# Finding the share of In replaced by Ga that gives Al2In3Sb5 (Imm2) the wanted mean nearest-neighbour distance

At which share of In replaced by Ga does Al2In3Sb5 (Imm2) have a mean nearest-neighbour distance of 2.729 Å? We accept a deviation of 0.003 Å. The calculations use PET-OMat-S in UPET 0.3.1. The available settings are 0, 33.3, 66.7 and 100 %. No other values can be used.

Run 1 is at 66.7 %. We get 2.710 Å.

This falls short of the target. One point is not enough to choose a direction. At 33.3 % we get 2.730 Å. We are close enough to 2.729 Å now, so we stop. In total we made two runs.